### Which of the crystals that contain tantalum has the effective hole mass I was after

To find which of 8 crystals that contain tantalum reaches an effective hole mass of 2.74 mₑ (within 0.08 mₑ), I ran AM05 in VASP on one candidate after another. Before these calculations, the geometries had already been relaxed with r2SCAN. I collected the band gap of the candidates from earlier calculations in this table:

\begin{tabular}{lr}
\hline
candidate & band gap (eV) \\
\hline
TaNbBi2O8 (P2) & 2.34 \\
NaLiTa2Se6 (Amm2) & 0.96 \\
ScTaO4 (P2\_1/c) & 2.62 \\
NaLiTaNbSe6 (Cm) & 0.80 \\
TaNbV2O10 (Pm) & 1.66 \\
NaLiTaNbSe6 (Amm2) & 0.78 \\
YTaO4 (P2\_1/c) & 2.72 \\
LaTaO4 (P2\_1/c) & 2.75 \\
\hline
\end{tabular}

For crystals that contain tantalum, earlier results show that those with a larger band gap mostly have a larger effective hole mass, so I used that to guide the choice.

For NaLiTaNbSe6 (Cm), my first candidate, the effective hole mass is 0.79 mₑ. To bring the value up, TaNbBi2O8 is chosen for its larger band gap (2.34 eV). Result: 0.86 mₑ. The value is too low, so YTaO4 is tried next for its larger band gap of 2.72 eV. It gives 3.51 mₑ. Fitting a straight line to the last two results, the target should be at a band gap of roughly 2.61 eV. The closest remaining candidate is ScTaO4 (2.62 eV), which gives 2.71 mₑ. So this crystal is the answer, after four runs.